Here the target is a volume per atom of 23.133 Å³, within 0.600 Å³. There are 9 crystals of space group P-4m2 to choose from. We work through them one at a time with PBE+D3(BJ) in CP2K 2026.2. The mean atomic mass is already known for every candidate. It is listed below.

| candidate | mean atomic mass (u) |
|---|---|
| AlPN2 | 21.5 |
| Zn2SeS | 60.4 |
| GaBP2 | 35.6 |
| Ga2PN | 46.1 |
| GaInP2 | 61.6 |
| AlBN2 | 16.5 |
| In2SbN | 91.4 |
| SiGeSn2 | 84.5 |
| Zn2TeSe | 84.3 |

Among crystals of space group P-4m2, a higher mean atomic mass mostly goes with a larger volume per atom. We use this to choose the next candidate.

The first candidate is AlPN2. Its volume per atom comes out at 10.848 Å³. This is below the target. Next comes GaInP2, whose mean atomic mass is higher: 61.6 u. It gives 22.890 Å³. So this crystal is the one sought. We stop here.